For Ga3Sb3As4P2 (Cm), the question is which share of Ga replaced by Al brings the lattice parameter c to 9.882 Å, within 0.003 Å. Runs with MACE-MPA-0 in MACE settle it. For this question the available settings are 0, 33.3, 66.7 and 100 %, and the answer must be drawn from among them.

A first calculation at 0 % yields 9.949 Å.

The first run used a setting at one end of the available range, and its value came out too high. Only the settings on one side of it therefore remain, and the next is 66.7 %, which gives 9.894 Å.

We moved the right way, though not far enough, and so continue to 100 %, which yields 9.883 Å.

That is within the tolerance, and the search stops here.